This section determines the biaxial strain in the (010) plane for which WMo (Cmmm) attains a maximum zone-centre phonon frequency without LO shift of 250.74 cm⁻¹, to within 2.00 cm⁻¹, using EAM calculations in LAMMPS. For this question, the available settings are -2, -1, 0, +1 and +2 %. Runs at any setting in between cannot be made.

At 0 %, the first run gives a value of 266.91 cm⁻¹. Because the result is too high and a single run cannot reveal the direction to take, a further calculation follows at +1 %. It gives 257.85 cm⁻¹. A straight line through the last two results reaches the target at about +1.8 %. The nearest available setting is +2 %, which gives 250.33 cm⁻¹. This run, at +2 %, reaches the target with 250.33 cm⁻¹, and the search concludes after three runs.